This search targets a maximum zone-centre phonon frequency without LO shift of 424.3 cm⁻¹, within 0.8 cm⁻¹, for NbN (rock salt). The variable is the pressure, and PBEsol calculations in Quantum ESPRESSO supply each value. Only the settings 0, 1.5, 3 and 4.5 GPa enter the calculations, so the answer must come from among them.

Starting at 0 GPa, we find 407.9 cm⁻¹.

The initial run, at the extreme setting, undershoots. Since nothing lies further out, the search continues inward with 3 GPa, which returns 419.1 cm⁻¹.

The linear estimate from the last two runs points to about 4.4 GPa. We run the nearest available setting, 4.5 GPa, and obtain 424.6 cm⁻¹.

This meets the target of 424.3 cm⁻¹ within the tolerance, so no further runs are needed.